# Search among crystals of three elements for a target effective electron mass

Which of 10 crystals of three elements has an effective electron mass of 0.46 mₑ, within 0.02 mₑ? The effective electron mass is calculated one candidate at a time with PBEsol in CP2K 2026.2. Earlier calculations give the band gap for each candidate. These values are listed below.

```
candidate,band gap (eV)
HfSn2N4 (Pm),0.813
LuAl3O6 (R3),4.923
LiPN2 (I-42d),3.692
LaYCl6 (P-6),4.135
Zn3Te2Se (Imm2),0.920
Si5PbN8 (R-3m),1.174
TiPtGe (half-Heusler),0.934
KHgTe (C2/m),0.365
B4PN3 (P-43m),1.562
Mg4AsI5 (P-62m),0.819
```

For crystals of three elements, a larger band gap mostly goes with a larger effective electron mass. The choice of candidate follows this. The search begins with KHgTe. The calculated effective electron mass is 0.16 mₑ. To bring the value up, a crystal with a larger band gap is chosen. This is B4PN3 (1.562 eV), which gives 0.35 mₑ. The value is below the target, so we pick a larger band gap. LiPN2 has 3.692 eV and gives 0.49 mₑ. The search stopped after three runs. According to the results and the search rule, the wanted band gap lies between 1.562 eV and 3.692 eV. No untried candidate has a band gap in this range. The closest result was 0.49 mₑ, for LiPN2.